### Matching a wanted effective electron mass within crystals of space group P1

Among 8 crystals of space group P1, one with an effective electron mass of 0.113 mₑ (tolerance 0.004 mₑ) is sought. Each candidate is calculated separately, HSE06 in the unnamed code.

Known band gaps of the candidates, from earlier calculations:

| candidate | band gap (eV) |
|---|---|
| AlTlCu2SeS3 | 1.178 |
| ZnCu2GeTeSe3 | 1.069 |
| In4Cu4TeSe3S4 | 0.552 |
| InCuTeS | 0.469 |
| GaAg2BSeS3 | 2.546 |
| Zn2HgSe3 | 0.971 |
| AlGaCu2SeS3 | 2.380 |
| AlInCu2SeS3 | 1.927 |

Among crystals of space group P1, a larger band gap has mostly gone with a larger effective electron mass in earlier results. The search uses this to pick candidates.

1. Run 1, InCuTeS: 0.103 mₑ.
2. To bring the value up, In4Cu4TeSe3S4 is chosen for its larger band gap (0.552 eV). Result: 0.110 mₑ.

In4Cu4TeSe3S4 meets the target with 0.110 mₑ.